## Crystals of space group I-42m screened for a given band gap

This search went through 11 crystals of space group I-42m to find one with a band gap of 0.4 eV, within 0.1 eV, with the band gap obtained for each candidate in turn from WC calculations in FLEUR MaX-R8.1. The crystal structures had been relaxed beforehand with PBEsol.

Before the search, the mean atomic mass of every candidate was already known. The values are listed here.

```json
[
  {"candidate": "SrCaTi2O6", "mean atomic mass (u)": 31.94},
  {"candidate": "NaMg2AlSe4", "mean atomic mass (u)": 51.81},
  {"candidate": "ZrSn3O8", "mean atomic mass (u)": 47.95},
  {"candidate": "CdCu2SiTe4", "mean atomic mass (u)": 97.25},
  {"candidate": "ScAl2InO6", "mean atomic mass (u)": 30.97},
  {"candidate": "KLaTi2O6", "mean atomic mass (u)": 36.97},
  {"candidate": "Cu2ZnSnSe4", "mean atomic mass (u)": 78.38},
  {"candidate": "AlCd2AuTe4", "mean atomic mass (u)": 119.90},
  {"candidate": "MnFeCo6Ni6Pt2", "mean atomic mass (u)": 75.42},
  {"candidate": "AlCd2AgTe4", "mean atomic mass (u)": 108.76},
  {"candidate": "NaLaTi2O6", "mean atomic mass (u)": 35.36}
]
```

For crystals of space group I-42m, earlier results had shown that the mean atomic mass and the band gap mostly moved in opposite directions, with a higher mean atomic mass giving a smaller band gap. We relied on this when choosing.

We started with NaLaTi2O6, which gave 2.1 eV. With the result too high, we chose CdCu2SiTe4, whose mean atomic mass of 97.25 u was higher. Its calculation gave 0.4 eV. This was the crystal we had been looking for, and the search ended there.